Question: which of 10 films that contain antimony has an ionisation energy of 5.23 eV, within 0.03 eV? The ionisation energy is calculated for one candidate at a time, with LDA in VASP.

From previous calculations, the band gap of each candidate is listed below.

| candidate | crystal structure | film | band gap (eV) |
|---|---|---|---|
| AlIn2SbAs2(010) | Imm2 | 8.6 Å | 0.64 |
| InSb(110) | – | 9 Å, Sb at the surface | 0.67 |
| Ga2SbP(11-20) | – | 8 Å, P at the surface | 1.22 |
| InAlSb2(11-20) | R3m | 8.9 Å | 0.71 |
| GaInSb2(11-20) | P3m1 | 4.4 Å | 1.19 |
| Al4InSbAs4(010) | Imm2 | 8.2 Å | 0.78 |
| K3Sb(110) | Fm-3m | 14.5 Å | 0.39 |
| Si6SbN5O3(110) | – | 14 Å, Sb at the surface | 0.65 |
| AlInSbN(11-20) | R3m | 3.8 Å | 1.53 |
| In5Sb3As2(110) | – | 11 Å, As at the surface | 0.44 |

Earlier results for films that contain antimony show that those with a larger band gap mostly have a higher ionisation energy. This guides the choice.

Starting with In5Sb3As2(110), the ionisation energy comes out at 4.82 eV.

To bring the value up, InSb(110) is chosen (band gap 0.67 eV, larger). Result: 4.74 eV.

InSb(110) does not fit the trend and moves the value away from the target. The band gap cannot be the whole story. To bring the value up, Al4InSbAs4(010) is chosen (band gap 0.78 eV, larger). Result: 5.19 eV.

The result is below target. Next comes GaInSb2(11-20), whose band gap is larger at 1.19 eV, and it gives 5.23 eV.

Done after four runs. GaInSb2(11-20) gives 5.23 eV, close enough to 5.23 eV.